Among 15 single layers, we look for a crystal whose effective electron mass equals 0.432 mₑ within 0.050 mₑ. Each candidate is calculated in turn with r2SCAN in the unnamed code. For each candidate, the band gap is known from earlier calculations and appears in the table below.

| candidate | band gap (eV) |
|---|---|
| Ta2MoO8 | 2.25 |
| TaVMoO8 | 1.79 |
| PbSO3 | 4.20 |
| Zr4BrN4Cl3 | 2.25 |
| TiS3 | 0.53 |
| RbNbCl6 | 2.50 |
| Sn2BiPCl2 | 0.66 |
| Bi6Te4Se4S | 1.17 |
| HfS2 | 1.69 |
| SiSnSe2S2 | 0.57 |
| Pb3Bi2Sb4Te12 | 1.09 |
| Sb6Te4Se4S | 0.86 |
| LiNbCl6 | 2.53 |
| Sn2AsPCl2 | 1.93 |
| SiSn3Se4S4 | 1.01 |

The choice follows a trend from earlier results for single layers: those with a larger band gap mostly show a larger effective electron mass.

A first calculation for Sb6Te4Se4S gives 0.133 mₑ.

The value falls short of the target, and we choose Bi6Te4Se4S, whose band gap is larger at 1.17 eV. It gives 0.122 mₑ.

Contrary to the rule of thumb, Bi6Te4Se4S lands further from the target, which shows that band gap is not all that counts. The search goes on. Since the result is too low, the next candidate has a larger band gap. For HfS2 (1.69 eV), we obtain 0.458 mₑ.

This crystal meets the requirement, and no further candidates need checking.